# Matching a wanted formation energy within crystals that contain indium

Which of 10 crystals that contain indium has a formation energy of −1.4049 eV/atom, within 0.0300 eV/atom? The formation energy is calculated for one candidate at a time with r2SCAN in VASP 6.6.1.

Known from earlier work, the mean nearest-neighbour distance of each candidate is shown below.

```
candidate           mean nearest-neighbour distance (Å)
Al2GaIn5Sb2N6 (Pm)                                2.115
AlIn2BN4 (I-4)                                    1.790
ZnAlInTe2S2 (C2)                                  2.418
In5As4N (I-4m2)                                   2.521
InSbO4 (P3_121)                                   1.911
ScInAg2S4 (P2/m)                                  2.412
Al3Ga3In2As8 (C2)                                 2.475
AlGaIn2Sb4 (Amm2)                                 2.719
Al2In2Sb3As (Pmm2)                                2.658
GaInSbP3 (P3m1)                                   2.498
```

Previous work on crystals that contain indium shows that their mean nearest-neighbour distances and formation energies mostly increase together, which guides the selection.

For Al3Ga3In2As8, calculated first, the result is −0.4839 eV/atom.

This is too high, so a crystal with a smaller mean nearest-neighbour distance is next: InSbO4, with 1.911 Å. It gives −1.3964 eV/atom.

This crystal is therefore the one sought, and the search ends after two runs.